The aim is to find the biaxial strain in its plane that brings the ionisation energy of BiIO (single layer) to 6.902 eV, with a tolerance of 0.008 eV. Runs were done with HSE06@PBE in GPAW. Geometries were taken from a previous relaxation with r2SCAN. Calculations can be carried out at 0, +0.75, +1.5 and +2.25 % only.

Starting at 0 %, the result is 6.842 eV.

The first run was made at an extreme of the available settings, and its result was too low. Only settings on one side therefore remain, so +0.75 % was tried next. This gave 6.901 eV. The target of 6.902 eV is thus met within tolerance, and the search stops here.